# Crystals that contain zinc: locating a target shear modulus

Which of 14 crystals that contain zinc has a shear modulus of 14 GPa, within 2 GPa? Candidates are calculated one after another with MACE-MPA-0+D3(BJ) in MACE.

Each candidate's formation energy, taken from earlier calculations, is shown in the following table.

```
candidate           formation energy (eV/atom)
Zn2Al2GaInO8 (Cm)                       −2.253
ZnAl4CdO8 (F-43m)                       −2.732
MgZn4Cd3O8 (P3m1)                       −1.542
Zn2Be3Cd2S7 (R3m)                       −0.826
ScZn3InO6 (R3m)                         −2.025
Zn2Be3Cd2Se7 (R3m)                      −0.603
Zn2Cd2Te3Se (R3m)                       −0.380
CaZn3O4 (R-3m)                          −1.872
Zn5HgS6 (P3m1)                          −0.741
Zn3Cd2HgTe6 (P3m1)                      −0.308
ScZn2Al3O8 (Cm)                         −2.814
Zn4SiGeSn2O12 (R3)                      −1.865
Zn3BeCd4S8 (Pm)                         −0.757
MgZnH4O4 (C2/m)                         −1.635
```

For crystals that contain zinc, earlier results show that the shear modulus is mostly lower where the formation energy is higher. This rule guides which candidate comes next.

A first calculation, for ScZn2Al3O8, yields 74 GPa.

With the result too high, Zn2Be3Cd2S7 is chosen for its higher formation energy of −0.826 eV/atom. It returns 30 GPa.

Since the result exceeds the target, Zn3Cd2HgTe6 follows, its formation energy being higher at −0.308 eV/atom. The result is 15 GPa.

With this result, the crystal sought has been found, and the search stops after three runs.